**Which biaxial strain in the (111) plane brings CdTe (zinc blende) to the wanted volume per atom?**

We calculate the volume per atom of CdTe (zinc blende) with PET-OMat-S+D3(BJ) in UPET 0.3.1 at several values of the biaxial strain in the (111) plane, and stop when it reaches 35.27 Å³ within 0.04 Å³. We restrict the search to 0, +0.75, +1.5 and +2.25 %, since the setup allows runs at these settings only.

At 0 %, the first calculation yields 34.72 Å³. The current value is too low, and stretching a crystal usually gives it more volume. The next run therefore uses +1.5 % and returns 35.29 Å³. The result matches 35.27 Å³ within the tolerance, and the search stops after two runs.